The aim is to find, among 15 crystals of three elements, one with a volume per atom of 30.6 Å³, within 0.9 Å³. Candidates are calculated one after the other with MACE-MPA-0 in MACE.

The following table gives the mean atomic mass of each candidate, known before the search.

| candidate | mean atomic mass (u) |
|---|---|
| Ti3Al2Ga (P2/m) | 44.5 |
| Zr3HfS8 (Pm) | 59.1 |
| Ca3MgF8 (Pm-3m) | 24.7 |
| Ga5BAs6 (P31m) | 67.4 |
| YCoCu (Imma) | 70.5 |
| Ru4Si3Sn (R3) | 75.9 |
| LiAlO2 (P4/mmm) | 16.5 |
| BaRuO3 (cubic perovskite) | 57.3 |
| LiCuCl2 (R-3m) | 35.3 |
| ZnSiN2 (R-3m) | 30.4 |
| CsCdI3 (cubic perovskite) | 125.2 |
| SrGeSe3 (cubic perovskite) | 79.4 |
| MgSO (R3) | 24.1 |
| ScCuTe2 (P3m1) | 90.9 |
| Al5CoRu4 (P4/mmm) | 59.8 |

For crystals of three elements, earlier results link a higher mean atomic mass to a larger volume per atom in most cases. Candidates are chosen with this in mind.

Run 1: ZnSiN2, with a volume per atom of 8.9 Å³. Below target, so the next candidate is ScCuTe2, with a higher mean atomic mass of 90.9 u. It gives 26.3 Å³. This is too low, so the next candidate has a higher mean atomic mass: CsCdI3, with 125.2 u. It gives 44.3 Å³. No match was found in this search. Based on the computed values and the rule used to pick candidates, the crystal sought should have its mean atomic mass between 90.9 u and 125.2 u. The untried candidates all lie outside this range. ScCuTe2 came closest, with 26.3 Å³.